I had 9 crystals of space group R-3 and wanted one with an elastic constant C11 of 321 GPa, give or take 7 GPa. Using SevenNet-0 in SevenNet, I calculated the elastic constant C11 for one candidate after another. Before choosing, it helps to look at the formation energy of the candidates, which earlier calculations have already supplied. The table below gathers them.

| candidate | formation energy (eV/atom) |
|---|---|
| TaSn2BiO6 | -1.74 |
| Na2TaNbO6 | -2.56 |
| CsAuC2N2 | -0.18 |
| La2HfPbO6 | -2.98 |
| LaTaSn2O6 | -2.32 |
| La2ZrPbO6 | -2.90 |
| La2TiPbO6 | -2.85 |
| SnPb6Se7 | -0.55 |
| YSc2AlO6 | -3.33 |

In earlier results for crystals of space group R-3, a higher formation energy is mostly paired with a lower elastic constant C11. I used that pattern to decide which candidate to try. The first candidate is LaTaSn2O6, and its elastic constant C11 comes out as 97 GPa. The value is too low, so the next candidate has a lower formation energy: YSc2AlO6, at -3.33 eV/atom, giving 321 GPa. That value is what I was looking for, so the search ends with this crystal.